Using PET-OMat-S in UPET, I searched for the biaxial strain in the (100) plane that brings the density of FeAsS (P2_1/c) to 6.42 g/cm³, within 0.01 g/cm³. The settings are limited to -3, -2, -1 and 0 %, so any run has to use one of them.

I started at −3 %, which gave 6.52 g/cm³. The current value is too high. Stretching a crystal usually lowers its density, so I chose −1 % as the next setting. It gave 6.32 g/cm³. Drawing a straight line through the last two results, I expected the target near −2.0 %. The closest setting I could use was −2 %, which gave 6.42 g/cm³. Since this lies within the tolerance, no further runs were needed. The search took three runs in total.